Screening crystals of three elements by electronic permittivity

We search 8 crystals of three elements for one with an electronic permittivity of 7.8, within 0.3. One candidate at a time is calculated with PBEsol in Quantum ESPRESSO. Before choosing, we collect what is already known. Earlier calculations provide the minimum direct gap for each candidate:

| candidate | minimum direct gap (eV) |
|---|---|
| Cd2P3I (C2/c) | 1.455 |
| LiNO2 (Imm2) | 2.223 |
| Cs2SnCl6 (Fm-3m) | 2.590 |
| HfTiO4 (P-42_1m) | 2.490 |
| Cs2BrCl (Heusler) | 4.829 |
| Ca2BiI (P3m1) | 1.481 |
| CsLiTe (P4/nmm) | 2.260 |
| NaNbS2 (P6_3/mmc) | 1.410 |

Earlier results for crystals of three elements show that those with a larger minimum direct gap mostly have a lower electronic permittivity. This rule guides the choice of the next candidate. We start with Ca2BiI, which gives 6.4. The value is short of the target, so a crystal with a smaller minimum direct gap comes next. For NaNbS2, with 1.410 eV, the result is 11.2. Too high. Following the rule of thumb, we pick Cd2P3I, with a larger minimum direct gap of 1.455 eV. The result is 11.1. The search stops after three runs without a result. According to the results so far and the guiding rule, the minimum direct gap of the wanted crystal should lie between 1.455 eV and 1.481 eV. No candidate left untried lies within this interval. The closest value came from Ca2BiI: 6.4.